With LDA in GPAW, 14 crystals that contain tantalum are calculated one at a time until a volume per atom within 0.300 Å³ of 17.468 Å³ is found. Known mean atomic mass of the candidates:

```
candidate	mean atomic mass (u)
TaNbRuW (F-43m)	140
TaMnAlRu (F-43m)	91
TaMoN2 (P-6m2)	76
TaC (WC type)	96
TaSiC2 (Pmm2)	58
Ta3Mo (P4/mmm)	160
K2TaNbO6 (R3m)	45
TiTa2N3 (P-6m2)	75
TaNb2N3 (P-6m2)	68
Ta2Cu3 (P4/nmm)	111
Ta3WC4 (Cmmm)	97
TaAsI (P-6m2)	128
TaAs2 (C2/m)	110
TaSbC2 (P6_3mc)	82
```

Earlier results for crystals that contain tantalum show that those with a higher mean atomic mass mostly have a larger volume per atom. This guides the choice of candidates.

1. The search starts with TaMoN2, which gives 9.944 Å³.
2. This is too low, so a crystal with a higher mean atomic mass is taken next: TaAsI, with 128 u. It gives 21.930 Å³.
3. Linear estimate from the last two results: a mean atomic mass of about 109 u. The closest candidate left is TaAs2, at 110 u, which gives 17.317 Å³.

TaAs2 meets the target of 17.468 Å³ with 17.317 Å³, after three runs.